GLLB-SC calculations in GPAW 26.7.0, one candidate at a time, are used to find which of 13 crystals that contain zinc has a minimum direct gap of 1.897 eV to within 0.200 eV. All geometries come from a prior relaxation with PBEsol.

The table lists the mean atomic mass, known beforehand, for each candidate.

| candidate | structure | mean atomic mass (u) |
|---|---|---|
| Zn5CdSe6 | P3m1 | 76.1 |
| TiZnCdSe4 | I-4 | 77.4 |
| Ca2Zn2SeS3 | P3m1 | 48.3 |
| ZnCdH2F2 | Cmmm | 36.3 |
| ZnBeTeSe | R3m | 70.2 |
| ZnCd2SeS2 | Imm2 | 72.2 |
| MgZn3S4 | Pmn2_1 | 43.6 |
| ZnCdHgTe3 | Imm2 | 126.9 |
| Cu2ZnSnS4 | I-4 | 54.9 |
| Mg6ZnCdO8 | P4/mmm | 28.2 |
| ZnSiN2 | Pna2_1 | 30.4 |
| MgZn3O4 | Amm2 | 35.6 |
| Ta2ZnO6 | C2 | 58.1 |

Among crystals that contain zinc, a higher mean atomic mass has mostly gone with a smaller minimum direct gap in earlier results. The search uses this to pick candidates. Starting with ZnBeTeSe: 2.359 eV. Too high, so a crystal with a higher mean atomic mass is next: TiZnCdSe4 (mean atomic mass 77.4 u). It gives 2.080 eV. This crystal meets the target within the tolerance. The search stops here.